Using PET-OMAD-S in UPET 0.3.1, the defect formation energy is calculated for candidates from a set of 9 lithium vacancies, one after another, until one reaches 1.35 eV within 0.02 eV. Earlier calculations give the outward shift of the neighbours of each candidate, as listed in the following table.

```
candidate	crystal structure	defect	mean outward shift of neighbours (Å)
LiPd7	Fm-3m	Li vacancy, cell of 31 atoms	-0.022
LiAu2	CdI2 type	Li vacancy, +1.2% biaxial strain in the (0001) plane, cell of 26 atoms	-0.043
LiGa2Ir	I4/mmm	Li vacancy, +1.5% biaxial strain in the (001) plane, cell of 31 atoms	-0.045
Li3GaIn	R3m	Li vacancy (next to 3 Ga, 4 In and 7 Li), cell of 34 atoms	-0.127
Li2GaRh	F-43m	Li vacancy (next to 4 Li and 4 Rh), cell of 31 atoms	-0.108
LiPdPt6	P4/mmm	Li vacancy, cell of 31 atoms	-0.024
Li2InAg	F-43m	Li vacancy (next to 4 In and 4 Li), cell of 31 atoms	-0.111
Li2MgSi	P-43m	Li vacancy (site 2 of 3), cell of 31 atoms	-0.377
Li4Cd2SnPb	R-3m	Li vacancy (14-fold site), cell of 31 atoms	-0.046
```

In earlier results for lithium vacancies, those with a larger outward shift of the neighbours mostly had a higher defect formation energy. The search relies on this trend when choosing candidates.

Starting with the Li vacancy in LiGa2Ir, the search obtains a defect formation energy of 0.81 eV.

The value falls short of the target. The next choice is the Li vacancy in LiPdPt6, which has a larger outward shift of the neighbours of -0.024 Å, and the calculation gives 2.41 eV.

Because the last result is too high, the search moves to a crystal with a smaller outward shift of the neighbours, namely the Li vacancy in LiAu2 (-0.043 Å). The result is 1.21 eV.

The search ended without a match. Judging from the results so far and the rule that guided the search, the sought crystal should have an outward shift of the neighbours between -0.043 Å and -0.024 Å, but none of the untried candidates falls in that range. The closest result, 1.21 eV, belonged to the Li vacancy in LiAu2.